## Searching films that contain sulfur for a target electron affinity

Which of 12 films that contain sulfur had an electron affinity of 5.1 eV, within 0.1 eV? To find out, we calculated the electron affinity of one candidate at a time, using PBE in SIESTA 5.4.2. We did not relax the structures in this step. They had already been relaxed with PBEsol. For each candidate, the band gap was available from earlier calculations, and we gathered these values into the table below.

| candidate | crystal structure | film | band gap (eV) |
|---|---|---|---|
| Zn3CdHgS5(11-20) | R3m | 7.8 Å | 2.13 |
| BaZrS3(001) | Pnma | 13.9 Å | 0.94 |
| RbLiS(100) | P4/nmm | 8.7 Å | 2.46 |
| Zr3Sn3Te2S10(110) | – | 8 Å, Te at the surface | 0.29 |
| Pb6SeS5(010) | C2/m | 12.6 Å | 1.00 |
| NaS(11-20) | P6_3/mmc | 6.7 Å | 1.31 |
| MgCd3Te2S2(11-20) | R3m | 4.3 Å | 2.53 |
| KNa2SbS4(001) | I-42m | 3.9 Å | 2.45 |
| MgHg2Te2S(100) | Imm2 | 4.5 Å | 1.44 |
| Be3HgSe2S2(11-20) | R3m | 9.1 Å | 1.44 |
| Zr3S2O4(100) | – | 8 Å, S at the surface | 1.35 |
| ZnCd2S3(100) | C2 | 6.0 Å | 2.27 |

We used a trend seen in earlier results for films that contain sulfur: those with a larger band gap mostly had a smaller electron affinity. This guided which candidate we picked. As the first candidate we took BaZrS3(001). The result was 4.7 eV. Too low. We moved to a crystal with a smaller band gap and chose Zr3Sn3Te2S10(110), at 0.29 eV. Its result was 5.1 eV. Since this matched the target of 5.1 eV closely enough, we had found the crystal we wanted.